Calculations with PBEsol, performed with VASP, are used to establish at which biaxial strain in the (0001) plane the mean nearest-neighbour distance of SiC (P3m1) comes to 1.7829 Å within 0.0010 Å. The settings open to calculation are restricted to -1.5, -0.75, 0, +0.75 and +1.5 %.

The first run, at 0 %, gives 1.7967 Å.

Because the current result is too high and stretching a crystal usually moves its atoms apart, the search proceeds to -0.75 %. The value found there is 1.7909 Å.

If the last two runs are joined by a straight line, the target is reached at about -1.78 %. The nearest setting that can be used is -1.5 %, where the value is 1.7828 Å.

This value lies within the tolerance of the target, so the search is concluded after three runs.

For reference, the runs are summarised below in the sequence in which they were made.

```json
[
  {"strain (%)": 0, "mean nearest-neighbour distance (Å)": 1.7967},
  {"strain (%)": -0.75, "mean nearest-neighbour distance (Å)": 1.7909},
  {"strain (%)": -1.5, "mean nearest-neighbour distance (Å)": 1.7828}
]
```